An elastic constant C13 of 59 GPa, within 2 GPa, is wanted from one of 11 crystals of space group R3m that contain nitrogen. Calculations with MACE-MPA-0 in MACE test the candidates one after another.

Each candidate's formation energy, taken from earlier calculations:

```
candidate,formation energy (eV/atom)
Al4Ga4AsP3N4,-0.424
AlFe3N4,-0.290
B5As2P2N,-0.086
MgSiN2,-0.881
HfWCN,-0.791
Ga5As2P2N,-0.261
ScAlGa2N4,-0.777
In5As2P2N,-0.073
In5AsP3N,-0.081
TiCrSiN,-0.721
Al5As2P2N,-0.527
```

In crystals of space group R3m that contain nitrogen, a higher formation energy tends to come with a lower elastic constant C13. Earlier results show this, and it steers the next pick.

First comes Ga5As2P2N, with a result of 45 GPa.

The value is too low. Next comes AlFe3N4, whose formation energy is lower, at -0.290 eV/atom. It gives 58 GPa.

That matches the target of 59 GPa. The search ends here.